Which of 16 crystals of space group R3 has an effective hole mass of 2.192 mₑ, within 0.100 mₑ? We calculate the effective hole mass one candidate at a time with LDA in GPAW 26.7.0. The crystal structures used here had been relaxed beforehand with a different method, r2SCAN.

Values of the minimum direct gap from earlier calculations are available for all candidates and appear in the table that follows.

| candidate | minimum direct gap (eV) |
|---|---|
| Zn2SiSnO6 | 2.122 |
| Ge7C5 | 0.691 |
| AlGa5N6 | 2.411 |
| Sc2GaInS6 | 1.516 |
| Li2SnTeO6 | 2.142 |
| LuAl2GaO6 | 4.038 |
| LuAlGa2S6 | 1.125 |
| Al3InO6 | 3.748 |
| LuAlGa2Se6 | 0.402 |
| LuAlGa2O6 | 3.304 |
| Sc2GaInO6 | 3.207 |
| Sc2GaInSe6 | 0.906 |
| Zn2GeSnO6 | 1.457 |
| AlGa3O6 | 3.542 |
| CsHgAs3O6 | 1.820 |
| ScInBi2O6 | 3.160 |

For crystals of space group R3, earlier results indicate that the effective hole mass is mostly larger where the minimum direct gap is larger, and the search made use of this. We begin with CsHgAs3O6, which gives 0.938 mₑ. Since the result lies below the target, we turn to a crystal with a larger minimum direct gap, namely LuAlGa2O6 (3.304 eV), which yields 1.992 mₑ. A straight line through the last two results puts the target at a minimum direct gap of about 3.586 eV. Of the remaining candidates, AlGa3O6 comes closest (3.542 eV), and it gives 1.439 mₑ. The result for AlGa3O6 runs against the rule of thumb and away from the target, indicating that the minimum direct gap does not fully determine it. The search proceeds. To raise the result, we choose a crystal with a larger minimum direct gap, LuAl2GaO6 at 4.038 eV, which gives 3.006 mₑ. Following a linear estimate of about 3.780 eV for the minimum direct gap, we choose Al3InO6, the closest remaining candidate at 3.748 eV, and obtain 2.167 mₑ. Since this result lies within the tolerance, the crystal is the one sought, and no further candidates were needed.